The biaxial strain in the (001) plane at which PbS (rock salt) reaches a target volume per atom

We determine the biaxial strain in the (001) plane at which PbS (rock salt) has a volume per atom of 25.08 Å³. The tolerance is 0.10 Å³. Calculations use PBEsol as implemented in VASP 6.6.1. Calculations are available only at -1.5, 0, +1.5 and +3 %.

The initial setting is 0 %. It yields 25.71 Å³. The result to date is too high. The next step follows from the fact that stretching a crystal usually gives it more volume. Setting -1.5 % gives 25.02 Å³. The target, 25.08 Å³, is thus met within the tolerance. In total the search took two runs. The exact value 25.08 Å³ corresponds to roughly -1.37 %, by interpolation between the runs.